# Search among point defects in crystals that contain cobalt for a wanted defect formation energy

Among 11 point defects in crystals that contain cobalt, one with a defect formation energy of 1.70 eV to within 0.07 eV was sought. Candidates were calculated one at a time with PET-OMat-S in UPET 0.3.1. Listed below is the outward shift of the neighbours for each candidate, as known from earlier calculations.

| candidate | crystal structure | defect | mean outward shift of neighbours (Å) |
|---|---|---|---|
| VCoSb | half-Heusler | V vacancy, cell of 23 atoms | 0.13 |
| FeCo2Si | Heusler | Fe-on-Si antisite, cell of 32 atoms | 0.04 |
| LiCoAs | P4/nmm | Co vacancy, cell of 23 atoms | -0.05 |
| Ta2CoNiSi2 | R3m | Co vacancy, cell of 23 atoms | -0.13 |
| Co2CuS4 | spinel | Cu vacancy, cell of 27 atoms | 0.00 |
| VCoNiSi3 | R3m | Co-on-Si antisite (next to 3 Co and 1 Ni), cell of 24 atoms | 0.04 |
| TiCoSb | half-Heusler | Co vacancy, cell of 23 atoms | -0.04 |
| CoIrSi4 | P4/mmm | Ir vacancy, cell of 23 atoms | -0.06 |
| Fe2CoNi4Pd | Pmmm | Ni-on-Fe antisite, cell of 32 atoms | 0.00 |
| Co5Ni4 | I4/mmm | Co vacancy (next to 8 Co and 4 Ni), cell of 26 atoms | -0.01 |
| CoNiCu4 | R-3m | Co-on-Ni antisite, cell of 24 atoms | 0.00 |

The choice of candidates was guided by earlier results for point defects in crystals that contain cobalt, in which those with a larger outward shift of the neighbours mostly show a lower defect formation energy. Calculation starts with the V vacancy in VCoSb, which gives -0.18 eV. Below target. Next is the Co vacancy in Co5Ni4, chosen for its smaller outward shift of the neighbours (-0.01 Å), with the result 1.67 eV. The search thus ends with this crystal, which meets the target within the tolerance.